At which share of Si replaced by Ge does the volume per atom of SiO2 (P1) come to 18.54 Å³, within 0.10 Å³? I used MACE-MPA-0 calculations in MACE to find out. I can only run the calculation at the following settings: 0, 25, 50, 75 and 100 %.

My first run was at 100 %, and the result is 20.21 Å³. My first run used a setting at one end of the range, and its value came out too high. That leaves only the settings on one side, so I ran 50 % next. It gives 18.78 Å³. The change went the right way but fell short. Going further, to 0 %, gives 17.54 Å³. Since the target falls between the results at 0 % and 50 %, the next run was at 25 %, between the two. The result is 18.11 Å³. The target of 18.54 Å³ lies between the results for 25 % and 50 %, two neighbouring settings, but neither result is within the tolerance. The closer of the two is 50 %, with 18.78 Å³. A straight line between the two results reaches 18.54 Å³ at about 41 %.

All runs are collected in the following table in the order in which they were carried out.

<table>
<tr><th>share replaced (%)</th><th>volume per atom (Å³)</th></tr>
<tr><td>100</td><td>20.21</td></tr>
<tr><td>50</td><td>18.78</td></tr>
<tr><td>0</td><td>17.54</td></tr>
<tr><td>25</td><td>18.11</td></tr>
</table>